# Tuning the density of ZnSiN2 (R3m) by biaxial strain in the (0001) plane

The question here is at which biaxial strain in the (0001) plane the density of ZnSiN2 (R3m) comes within 0.01 g/cm³ of 4.46 g/cm³. I answered it with vdW-DF calculations in SIESTA. I can only run the calculation at the following settings: -1.5, -0.75, 0, +0.75 and +1.5 %.

At 0 %, the first run gives 4.52 g/cm³.

The current value is too high. From physics, stretching a crystal usually lowers its density. The next setting is therefore +0.75 %, and there the value is 4.46 g/cm³. I stopped here: +0.75 % gives 4.46 g/cm³, which meets the target.